Here I determine, with PBE+D4 calculations in VASP 6.6.1, the pressure at which ZnSiN2 (P-6m2) has a mean nearest-neighbour distance of 1.795 Å within 0.001 Å. The available settings are 0, 3, 6 and 12 GPa, and I have no runs between them.

I start at 0 GPa, which gives 1.811 Å. Because pressure usually brings the atoms closer together and the current value is too high, the next setting to try is 3 GPa. It gives 1.803 Å. The last two runs, joined by a straight line, point to about 6.0 GPa. I take 6 GPa as the nearest setting and obtain 1.796 Å. That is close enough to the target of 1.795 Å, and the search ends here.